### Tuning the density of NbCoRhRu (Pmmm) by biaxial strain in the (001) plane

Target: a density of 11.027 g/cm³ for NbCoRhRu (Pmmm), within 0.020 g/cm³. Calculations with PBEsol in VASP 6.6.1 search over biaxial strain in the (001) plane. The search is limited to runs at 0, +1.5, +3 and +4.5 %.

Starting at +1.5 % gives 10.870 g/cm³. So far the result is too low, and stretching a crystal usually lowers its density. The search therefore moves to 0 %: 11.037 g/cm³. That meets the target of 11.027 g/cm³ within tolerance. The search stops here, after two runs. Interpolation between the runs gives about +0.09 % for exactly 11.027 g/cm³.